### Volume per atom of Mg2ZnO3 (P-3m1) as a function of biaxial strain in the (0001) plane

This section determines the biaxial strain in the (0001) plane for which the volume per atom of Mg2ZnO3 (P-3m1) is 9.235 Å³ within 0.030 Å³. All runs use r2SCAN in VASP. Runs are available at -2.4, -1.2, 0, +1.2 and +2.4 % and at no intermediate or further settings.

The first run, at 0 %, gives 9.415 Å³. So far the result is too high. From physics, stretching a crystal usually gives it more volume. Accordingly, -1.2 % was run next, and it gave 9.247 Å³. This is within the tolerance, so the search ends after two runs.